### Screening single layers for a target electron affinity

Which of the 12 single layers has an electron affinity of 4.69 eV, to within 0.07 eV? The electron affinity is calculated for one candidate at a time with HSE06 in VASP. Before these calculations, all structures had been relaxed with PBE.

For reference, the table below lists the band gap of every candidate, taken from earlier calculations.

| candidate | band gap (eV) |
|---|---|
| SnBrN | 2.28 |
| ZrHfSe2S2 | 1.42 |
| ZnHgBr4 | 3.19 |
| PbBr2 | 3.64 |
| ZnCdBr4 | 4.53 |
| MgSnI4Br2 | 2.09 |
| Bi2Sb2Te3SeS2 | 1.00 |
| GeC | 2.84 |
| ZnCdI4 | 3.22 |
| Sb2SeS2 | 2.57 |
| Bi4TeS5 | 1.60 |
| ZnBi2Te4 | 1.03 |

In earlier results for single layers, crystals whose band gap is larger mostly have an electron affinity that is smaller. This trend steers the search.

The search starts with ZnHgBr4. Its electron affinity comes out at 4.41 eV.

Too low. The next choice is GeC, whose band gap of 2.84 eV is smaller, and it yields 2.46 eV.

The result for GeC moved away from the target, contrary to the rule of thumb, so the band gap does not determine the outcome on its own. The search continues. As the value falls short of the target, a crystal with a smaller band gap is chosen next. This is Bi2Sb2Te3SeS2, at 1.00 eV, and the result is 4.67 eV.

The value is close enough to 4.69 eV, so this is the crystal required.